Which isotropic strain gives GaN (wurtzite) a pressure of 12.94 GPa, within 0.90 GPa? This is determined with LDA in the unnamed code. The available settings are limited to -3, -2.4, -1.8, -1.2 and -0.6 %.

The first run, at -2.4 %, gives 17.30 GPa.

So far the result is too high, and because compressing the lattice raises the pressure, the search moves to -1.2 %: 7.94 GPa.

A linear estimate through the last two results gives about -1.84 %. Nearest available is -1.8 %: 12.43 GPa.

The result is within the tolerance, and the search stops.

For reference, the complete sequence of runs is tabulated below.

| strain (%) | pressure (GPa) |
|---|---|
| -2.4 | 17.30 |
| -1.2 | 7.94 |
| -1.8 | 12.43 |